Screening crystals of space group Cm for a target formation energy

Sought is the one among 11 crystals of space group Cm whose formation energy equals -0.17 eV/atom within 0.03 eV/atom. Each candidate is calculated in turn with PBE using VASP.

Listed below is the volume per atom for each candidate, as found in earlier calculations.

```json
[
  {"candidate": "Ge3Sn5Pb2", "volume per atom (Å³)": 34.0},
  {"candidate": "Sb2Te2Se", "volume per atom (Å³)": 32.8},
  {"candidate": "Cs4Te5Se", "volume per atom (Å³)": 47.2},
  {"candidate": "Al2GaIn5As2P6", "volume per atom (Å³)": 24.9},
  {"candidate": "Zn4TeSe3", "volume per atom (Å³)": 25.0},
  {"candidate": "Al3In2As4N", "volume per atom (Å³)": 22.7},
  {"candidate": "HfGeSn2As4", "volume per atom (Å³)": 30.0},
  {"candidate": "HfNb5C5", "volume per atom (Å³)": 12.4},
  {"candidate": "Ga3In3Sb4As2", "volume per atom (Å³)": 30.9},
  {"candidate": "Zn3PbTe2SeS", "volume per atom (Å³)": 28.3},
  {"candidate": "Al3GaB2N6", "volume per atom (Å³)": 10.0}
]
```

In earlier results for crystals of space group Cm, those with a larger volume per atom were mostly the ones with a higher formation energy. This is used to pick the next candidate.

A first calculation, for Al3In2As4N, yields a formation energy of -0.32 eV/atom.

The next candidate, Zn3PbTe2SeS, has a larger volume per atom (28.3 Å³), as the last result was too low. It gives -0.46 eV/atom.

With Zn3PbTe2SeS, the result moved away from the target, so factors other than the volume per atom play a part. The search goes on. For Ge3Sn5Pb2, chosen for its larger volume per atom of 34.0 Å³ after a result that was too low, the calculation gives 0.11 eV/atom.

Next is Ga3In3Sb4As2, with a volume per atom of 30.9 Å³, closest among the remaining candidates to the estimate of 31.2 Å³ from a straight line through the last two results. It gives -0.16 eV/atom.

Since the result falls within the tolerance of the target, this crystal is the answer and the search ends.